Problem: find the share of As replaced by P for which the band gap of AlAsO4 (P3_121) equals 5.81 eV within a tolerance of 0.08 eV. Calculations use HSE06@PBE in GPAW. The crystal structures were relaxed beforehand with PBE. Consider only 0, 33.3, 66.7 and 100 %, since runs at any other setting are not possible here.

We begin at 33.3 % and obtain 6.04 eV. The value is above the target, and a single point gives no direction. We therefore try 100 %, which gives 7.46 eV. Since the step increased the distance to the target, the next setting is 0 %, on the opposite side. It yields 5.82 eV. This meets the target of 5.81 eV within the tolerance. The search ends after three runs.